We look for the biaxial strain in the (100) plane at which Al2GaIn2P5 (Cm) has a mean nearest-neighbour distance of 2.443 Å. A difference of 0.001 Å is allowed. The runs use MACE-MPA-0 in MACE. Only a fixed set of settings can be used. These are 0, +0.75, +1.5 and +2.25 %.

The first setting is 0 %. It gives 2.424 Å.

With the value too low, and knowing that stretching a crystal usually moves its atoms apart, we choose +1.5 %. This run gives 2.438 Å.

By a straight line through the last two runs, the target lies near +2.04 %. The nearest setting is +2.25 %. It yields 2.443 Å.

The result lies within the tolerance of the target value. We stop.